Using PBE in GPAW, we search for the strain along [001] under uniaxial stress that gives BaTiO3 (P4mm) a density of 5.914 g/cm³, within a tolerance of 0.008 g/cm³. In this set of calculations, runs are possible at -4.5, -3, -1.5 and 0 % and nowhere in between.

The first run, at 0 %, gives 5.767 g/cm³. So far the result is too low. We know that stretching a crystal usually lowers its density. That points us to -1.5 %, and this run gives 5.817 g/cm³.

A linear estimate from the last two points puts the target near -4.4 %, so we run at -4.5 %, the closest setting, and get 5.918 g/cm³. This lands close enough to 5.914 g/cm³, and we stop.